## Biaxial strain in the (111) plane required for a target mean nearest-neighbour distance in TiCoSb (half-Heusler)

Which biaxial strain in the (111) plane brings the mean nearest-neighbour distance of TiCoSb (half-Heusler) to 2.52 Å, within 0.01 Å? LAK calculations in VASP 6.6.1 are made at several settings to find out. Runs are available only at -3, -2, -1 and 0 %.

The first run, at -1 %, gives 2.54 Å. So far the value was too high. The next setting, -3 %, lies on the side indicated by the fact that stretching a crystal usually moves its atoms apart. Its result was 2.50 Å.

A linear estimate from the last two results puts the target near -2.0 %. The closest setting is -2 %, which gives 2.52 Å. The value is close enough to the target, so no further run is needed. The search took three runs.